### Selection of a crystal with a given maximum zone-centre phonon frequency without LO shift from crystals of space group P4/mmm

Using the unnamed code and PBEsol, the maximum zone-centre phonon frequency without LO shift is calculated for candidates from a set of 14 crystals of space group P4/mmm, one at a time, until a value within 20.00 cm⁻¹ of 250.01 cm⁻¹ is found.

The candidates and their volume per atom, as obtained in earlier calculations:

| candidate | volume per atom (Å³) |
|---|---|
| HfNbCN | 11.2 |
| La2GaIn | 27.5 |
| HfTiB2 | 12.6 |
| Ta3WMo2 | 16.4 |
| ZrGeO4 | 10.1 |
| TiAl5Co | 15.0 |
| RbKPb2I6 | 48.8 |
| Ti5Ir3 | 14.8 |
| HfTiPC | 14.0 |
| Fe2NiRu | 11.6 |
| TiNb2Al | 16.6 |
| ZnPbSeS | 22.7 |
| HfNbPb2O6 | 13.6 |
| HfTi2Pb3O9 | 12.7 |

For crystals of space group P4/mmm, earlier results indicate that volume per atom and maximum zone-centre phonon frequency without LO shift mostly move in opposite directions: a larger volume per atom goes with a lower maximum zone-centre phonon frequency without LO shift. This relation is used to select candidates. Run 1, HfTiPC: 532.62 cm⁻¹. To lower the result, La2GaIn is chosen, whose volume per atom is larger (27.5 Å³). Its value is 119.77 cm⁻¹. From a linear estimate, the target corresponds to a volume per atom near 23.2 Å³. ZnPbSeS, with 22.7 Å³, is the nearest remaining choice and gives 226.72 cm⁻¹. The value is too low. Ta3WMo2, with its smaller volume per atom of 16.4 Å³, is calculated next and yields 231.89 cm⁻¹. This crystal meets the criterion, which concludes the search.